## Finding a crystal with a chosen elastic constant C13 among crystals that contain carbon

Which of 10 crystals that contain carbon had an elastic constant C13 of 22 GPa, within 5 GPa? To find out, we calculated the elastic constant C13 of one candidate at a time, using PBE in the unnamed code. The following table shows the volume per atom for each candidate, taken from earlier calculations.

| candidate | structure | volume per atom (Å³) |
|---|---|---|
| Al2TeC | R3m | 19.59 |
| Si9C | I-4m2 | 18.17 |
| TiNb3C2N2 | P-6m2 | 10.73 |
| Ge2Sn3C | P3m1 | 25.28 |
| Hf3TiC2N2 | P4mm | 11.72 |
| Ge2Pb3C | P3m1 | 28.67 |
| HfNb3C2N2 | P-6m2 | 11.25 |
| TiTa2NbC4 | R3m | 10.99 |
| LiZnC12 | P6/mmm | 13.46 |
| NbC | WC type | 11.64 |

We used a trend seen in earlier results for crystals that contain carbon: those with a larger volume per atom mostly had a lower elastic constant C13. This guided which candidate we picked. The search started with TiTa2NbC4. The calculation gave 177 GPa. We were above the target. Following the rule of thumb, we tried Ge2Sn3C, whose volume per atom of 25.28 Å³ is larger. The result was 29 GPa. Too high. We moved to a crystal with a larger volume per atom and chose Ge2Pb3C, at 28.67 Å³. Its result was 26 GPa. This was the crystal we had been looking for, so the search stopped here.